**Progress on finding a wanted elastic constant C12 among crystals that contain yttrium**

We search 14 crystals that contain yttrium for one with an elastic constant C12 of 137 GPa, within 4 GPa, and calculate the elastic constant C12 with MACE-MPA-0 in MACE for one candidate at a time.

The table shows the mean nearest-neighbour distance of every candidate, taken from earlier calculations.

| candidate | structure | mean nearest-neighbour distance (Å) |
|---|---|---|
| LiYTeSe | P3m1 | 2.8901 |
| YScN2 | P4/mmm | 2.3646 |
| YAuTeO | P3m1 | 2.4288 |
| Y2PdO4 | I4/mmm | 2.1573 |
| LaYBe3As4 | P-6m2 | 2.3714 |
| KYCo2O6 | P4/mmm | 2.0422 |
| YScIn2N4 | R3m | 2.3449 |
| Y3AlO6 | R3 | 2.0543 |
| YCu2PS2 | I4/mmm | 2.4852 |
| YIn2N3 | P-3m1 | 2.3880 |
| YAs | rock salt | 2.9219 |
| YSc2In2N5 | R3m | 2.3156 |
| Y2ScInN4 | R-3m | 2.3653 |
| YB5C | P4mm | 1.7899 |

For crystals that contain yttrium, earlier results show that the elastic constant C12 mostly falls as the mean nearest-neighbour distance rises, with a larger mean nearest-neighbour distance giving a lower elastic constant C12. This steers the search.

1. For YAs, the first candidate, we get 29 GPa.
2. The last value lies below the target, so the next candidate needs a smaller mean nearest-neighbour distance. We choose Y3AlO6 (2.0543 Å), which gives 137 GPa.

This crystal is the one the search looks for, so it ends here.